## Selecting from crystals of two elements by density

This search aimed to find, among 13 crystals of two elements, one whose density came within 0.30 g/cm³ of 7.59 g/cm³. Each candidate was calculated in turn with SCAN using GPAW 26.7.0.

The following table lists the known mean atomic mass of each candidate.

```
candidate,structure,mean atomic mass (u)
Si2Ge,I-4m2,42.93
LiI,rock salt,66.92
CaIn,CsCl type,77.45
SrPb3,Cu3Au type,177.30
GaRu,CsCl type,85.40
WC,zinc blende,97.93
Li3As,P6_3/mmc,23.94
LiBr,rock salt,43.42
LaSn3,Cu3Au type,123.76
GaSb,P4/mmm,95.74
BeSe,zinc blende,43.99
NaLi3,Fm-3m,10.95
CoSi2,fluorite,38.37
```

In selecting candidates, I relied on the trend found earlier for crystals of two elements: those with a higher mean atomic mass mostly showed a higher density.

For the first candidate, LiI, the calculation gave a density of 4.07 g/cm³.

The result was too low. A candidate with a higher mean atomic mass was therefore chosen, LaSn3 at 123.76 u, and it gave 7.51 g/cm³.

The search was complete when LaSn3 gave 7.51 g/cm³, meeting the target of 7.59 g/cm³ after two runs.